Target: maximum zone-centre phonon frequency without LO shift of 317.2 cm⁻¹ ± 8.0 cm⁻¹ among 10 crystals of space group Pm. Candidates are calculated one by one with PET-MAD-S 1.6+D3(BJ) in UPET. Earlier calculations give the volume per atom of each candidate:

```
candidate    volume per atom (Å³)
Al10SbAsP8                 21.239
BiSb3Te3Se3                30.536
MgZn2CdTe4                 30.708
Li2Mo6P3Cl3                18.875
ZnHg3SeS3                  24.790
ZrHf3Se3S5                 23.537
In3SbAsP                   29.009
ZnPb3SeS3                  30.311
Si4GeSnN8                  11.504
Mo4Te2Se3S3                20.689
```

For crystals of space group Pm, earlier results link volume per atom and maximum zone-centre phonon frequency without LO shift: where the volume per atom is larger, the maximum zone-centre phonon frequency without LO shift is mostly lower. This sets the order of the search.

1. The first candidate is ZnPb3SeS3. Its maximum zone-centre phonon frequency without LO shift comes out as 292.4 cm⁻¹.
2. Too low, so a crystal with a smaller volume per atom is next: In3SbAsP (volume per atom 29.009 Å³). It gives 311.4 cm⁻¹.

That is within the tolerance around the target of 317.2 cm⁻¹, so this crystal is the answer. The search took two runs.